**Finding the biaxial strain in the (001) plane that gives VPO4 (Cmcm) the wanted density**

For VPO4 (Cmcm), I look for the biaxial strain in the (001) plane that brings the density to 3.57 g/cm³, with a tolerance of 0.01 g/cm³. Each run is a PET-OMat-S calculation in UPET. For this question, I am limited to -2.25, -1.5, -0.75 and 0 %.

I begin at -2.25 %, which gives 3.66 g/cm³. My result is too high at this point. Since stretching a crystal usually lowers its density, the next setting should be -0.75 %. It gives 3.60 g/cm³. From the last two runs, a straight line suggests about 0.00 %. I take 0 %, the nearest available setting, which gives 3.57 g/cm³. That meets the tolerance, and the search is complete.